Among 14 crystals that contain sulfur, one with a formation energy of -1.438 eV/atom, within 0.060 eV/atom, is sought. The formation energy is calculated for one candidate at a time at the PBEsol level with VASP. The mean atomic mass of each candidate, known beforehand, is listed below.

| candidate | structure | mean atomic mass (u) |
|---|---|---|
| HfWS4 | Cmmm | 82 |
| CdHg2S3 | Imm2 | 102 |
| In3Ag5S4 | Cm | 84 |
| Be2Cd4Se3S3 | P3m1 | 67 |
| Ge2SnS3 | Cm | 60 |
| Hg2Pb3SeS4 | R3m | 123 |
| NbV2MoS6 | R3 | 48 |
| NaNdSO | P4/nmm | 54 |
| Nb2S5 | Pmm2 | 49 |
| Mg4HfTiS8 | P222_1 | 41 |
| MgSc2S4 | spinel | 35 |
| Ga2CdSe2S2 | C2 | 68 |
| Sn4TeSe2S | Cm | 99 |
| VS2 | Pa-3 | 38 |

Candidates are selected on the basis that, for crystals that contain sulfur, earlier results mostly link a higher mean atomic mass with a higher formation energy.

A value of -0.882 eV/atom is obtained for HfWS4, the first candidate. The value exceeds the target, so a candidate with a lower mean atomic mass is chosen. For Ge2SnS3 (60 u), -0.320 eV/atom is obtained. Against the rule of thumb, Ge2SnS3 gives a value further from the target. The mean atomic mass is therefore not the only relevant factor, and further candidates are examined. As the result is too high, MgSc2S4 is calculated next, its mean atomic mass of 35 u being lower. It yields -1.820 eV/atom. Linear estimation based on the last two results indicates a mean atomic mass of roughly 41 u. The candidate nearest to this, Mg4HfTiS8 at 41 u, results in -1.419 eV/atom. With this value, the target of -1.438 eV/atom is reached, and this crystal was taken as the answer after four runs.